I looked for a crystal among 12 crystals that contain thallium with a maximum zone-centre phonon frequency without LO shift of 576.58 cm⁻¹, give or take 30.00 cm⁻¹. Each candidate was calculated in turn with MACE-MPA-0 in MACE 0.3.16.

Earlier calculations already give the volume per atom for all candidates. Here they are:

| candidate | structure | volume per atom (Å³) |
|---|---|---|
| Li2TlCuO2 | I4mm | 12.8 |
| NaTlCl3 | Fm-3m | 34.5 |
| TlBi2 | P6/mmm | 32.3 |
| ZnTl2SnS4 | C2/m | 24.2 |
| Y2InTl5 | I4/mmm | 26.9 |
| AlGaTlP3 | Imm2 | 22.9 |
| Na3Tl2Ag3Se4 | Cm | 28.6 |
| Cs4TlCl5 | I4 | 42.3 |
| TlCuC2O6 | R-3 | 11.5 |
| Tl2PdCl4 | P4/mmm | 33.6 |
| TlGeN2 | P6_3/mmc | 17.0 |
| NaTlI2 | P4/mmm | 36.7 |

For crystals that contain thallium, earlier results point to a pattern: a larger volume per atom usually comes with a lower maximum zone-centre phonon frequency without LO shift. That is what I went by here.

I began with AlGaTlP3 and got 395.86 cm⁻¹. Since the result is below the target, I picked Li2TlCuO2, with a smaller volume per atom of 12.8 Å³. Its result is 573.04 cm⁻¹. That matches the target of 576.58 cm⁻¹ within the tolerance, so this crystal is the one, found after two runs.